Which of 11 crystals that contain magnesium has a band gap of 4.82 eV, within 0.20 eV? The band gap is calculated with HSE06 in VASP for one candidate at a time. The geometries come from an earlier relaxation with PBE+D3(BJ).

The following table gives the known mean atomic mass of every candidate.

| candidate | structure | mean atomic mass (u) |
|---|---|---|
| Mg2AsCl | R3m | 40 |
| MgBr2 | CdI2 type | 61 |
| MgSnO2 | I4mm | 44 |
| Mg2AsBr | R3m | 51 |
| MgHgS10 | C2/m | 45 |
| MgB2F8 | P-3m1 | 18 |
| Mg2AsI | R3m | 63 |
| MgCdAsCl | P3m1 | 62 |
| MgGeO3 | P4mm | 29 |
| Mg2SiSe6S | R3 | 58 |
| MgH2O2 | P-3m1 | 12 |

Since earlier results for crystals that contain magnesium mostly pair a higher mean atomic mass with a smaller band gap, the candidates are chosen accordingly.

The first candidate is MgSnO2, whose band gap comes out as 2.90 eV. The value falls short of the target, so the search moves to a lower mean atomic mass, taking MgGeO3 (29 u). Its result is 3.12 eV. This is too low, so a crystal with a lower mean atomic mass comes next: MgB2F8, with a mean atomic mass of 18 u. It gives 10.46 eV. Across three runs, the search narrowed the mean atomic mass of the wanted crystal to the interval from 18 u to 29 u, as the results and the guiding rule require. The candidate list holds no untried crystal in that interval, and the search ends without a result. The closest value obtained was that of MgGeO3, 3.12 eV.